In this example we want to find the shear strain between [11-20] and [0001] at which the band gap of Si7SnC8 (P3m1) comes to 0.712 eV, within 0.020 eV. We answer this with calculations using PW91 in GPAW 26.7.0. The geometry of each crystal was taken from a previous relaxation, which used PBE as its method. Only 0, +2.25, +4.5 and +6.75 % are available as settings for the runs, and any answer must be chosen from among them.

At 0 %, the starting point of the search, the result is 0.915 eV. Since the first run sat at the edge of the available settings and its value was too high, all remaining candidates lie on one side. Of these, +4.5 % comes next, and it gives 0.710 eV. The result lies within the tolerance, which means the search is finished. Reaching 0.712 eV took two runs.